This entry finds the pressure at which the density of GeSiC2 (P3m1) reaches 4.66 g/cm³, within 0.01 g/cm³. Calculations with r2SCAN in VASP 6.6.1 supply each value. Runs are possible at 0, 2, 4 and 8 GPa only.

The search begins at 8 GPa, which yields 4.83 g/cm³. The value so far is too high. Since pressure raises the density, the search moves to 2 GPa, which gives 4.70 g/cm³. By a linear estimate from the last two runs, the target lies at about 0.2 GPa. At the nearest setting, 0 GPa, the result is 4.66 g/cm³. This result is close enough to 4.66 g/cm³, and the search ends after three runs.